How the pressure controls the density of Hf2TiMoO8 (Pmm2)

The task is to find the pressure at which Hf2TiMoO8 (Pmm2) has a density of 8.861 g/cm³, to within 0.030 g/cm³, using calculations with LDA in VASP. For this task, the runs have been set up at 0, 4, 8 and 16 GPa and at no other settings.

At 0 GPa, where we start, the calculation gives 8.719 g/cm³. Since the value is too low and pressure raises the density, there is no need to test settings on the other side. The next run, at 8 GPa, produces 9.007 g/cm³. The linear estimate based on the last two runs is about 3.9 GPa. Since 4 GPa is the nearest setting we have, we run there and find 8.868 g/cm³. This meets the target of 8.861 g/cm³ within the tolerance, and the search is complete.